Which of 11 crystals of three elements has a maximum zone-centre phonon frequency without LO shift of 341 cm⁻¹, within 20 cm⁻¹? We answer this by calculating the maximum zone-centre phonon frequency without LO shift of one candidate after another with PBEsol in VASP. For each candidate, the bulk modulus from earlier calculations is given below.

| candidate | structure | bulk modulus (GPa) |
|---|---|---|
| Zr3Ge3N8 | R-3m | 205.7 |
| Ga3SbP2 | P3m1 | 69.5 |
| Cs2PtS2 | Immm | 36.6 |
| Zn2AsI | P3m1 | 30.6 |
| KZnSb | P6_3/mmc | 28.0 |
| SrSnO3 | cubic perovskite | 156.8 |
| CsSnAs | P6_3mc | 26.7 |
| HfZnAu2 | Heusler | 159.4 |
| SiGe5N8 | R-3m | 244.4 |
| Ba2PCl | R-3m | 30.9 |
| ScInN2 | P-4m2 | 141.0 |

Among crystals of three elements, a higher bulk modulus mostly goes with a higher maximum zone-centre phonon frequency without LO shift, according to earlier results. The search uses this trend. The calculation begins with Zr3Ge3N8 and yields 826 cm⁻¹. To lower the result, we select Ga3SbP2, with a lower bulk modulus of 69.5 GPa. Its value is 357 cm⁻¹. This matches the target of 341 cm⁻¹, so the search ends with this crystal.